Tuning the band gap of TaVO5 (Pmc2_1) by biaxial strain in the (001) plane

At which biaxial strain in the (001) plane does TaVO5 (Pmc2_1) have a band gap of 1.41 eV? Tolerance 0.02 eV. Runs use PBEsol in CP2K 2026.2. We can compute at 0, +1.5, +3 and +4.5 % and at no other settings.

At +3 % the value is 1.52 eV. Over the target. A second setting is needed, +1.5 %. Result is 1.63 eV. By a straight line through the last two points, the target lies at about +4.5 %. The run at +4.5 %, the closest setting available, gives 1.42 eV. The result is within the tolerance. The search is finished after three runs.